The estimated Vickers hardness of crystals of space group P3m1 and the choice of a suitable crystal

Among 12 crystals of space group P3m1, one is sought whose estimated Vickers hardness equals 4.49 GPa within 0.10 GPa. The candidates are calculated one after the other with SevenNet-0 in SevenNet 0.13.0. The values of bulk modulus from earlier calculations are collected in the following table.

```json
[
  {"candidate": "In3SbAs2", "bulk modulus (GPa)": 39.2},
  {"candidate": "Al3AsN2", "bulk modulus (GPa)": 121.0},
  {"candidate": "Al2GaP3", "bulk modulus (GPa)": 79.9},
  {"candidate": "Al4SbAs2P", "bulk modulus (GPa)": 65.5},
  {"candidate": "AlGa2P3", "bulk modulus (GPa)": 74.9},
  {"candidate": "AlGa2SbAs2", "bulk modulus (GPa)": 52.8},
  {"candidate": "AlGaBAs3", "bulk modulus (GPa)": 71.9},
  {"candidate": "AlGaInP3", "bulk modulus (GPa)": 70.8},
  {"candidate": "Al6Sb5As", "bulk modulus (GPa)": 51.6},
  {"candidate": "Al2Ga3InP6", "bulk modulus (GPa)": 72.1},
  {"candidate": "AlGa2Sb3", "bulk modulus (GPa)": 43.9},
  {"candidate": "GaInAsN", "bulk modulus (GPa)": 65.0}
]
```

Since earlier results for crystals of space group P3m1 show that a higher bulk modulus mostly accompanies a higher estimated Vickers hardness, this relation serves as a guide in choosing among the candidates.

Starting with Al2Ga3InP6, the calculated estimated Vickers hardness is 4.34 GPa. To raise the result, the search moves to a higher bulk modulus: AlGa2P3, with 74.9 GPa, gives 4.31 GPa. The value for AlGa2P3 departs from the target, contrary to expectation from the bulk modulus. Other factors evidently play a part. The search proceeds. As the value falls short of the target, the next candidate should have a higher bulk modulus. This is Al2GaP3, at 79.9 GPa, which gives 4.47 GPa. The result matches the target of 4.49 GPa within the tolerance, so this crystal is the one looked for, found after three runs.